The volume per atom of WMoO4 (P-6m2) depends on the strain along [1-100] under uniaxial stress. We look for the setting that gives 11.39 Å³, within 0.01 Å³. Each run uses PBE+D3(BJ) in GPAW. The runs exist for -1, -0.5, 0, +0.5 and +1 %, and for no other settings.

The search starts at 0 %, with a result of 11.45 Å³. Physics points the way here: stretching a crystal usually gives it more volume. With the value too high, we pick -1 %. The result is 11.39 Å³. That is close enough to 11.39 Å³, and we stop here after two runs.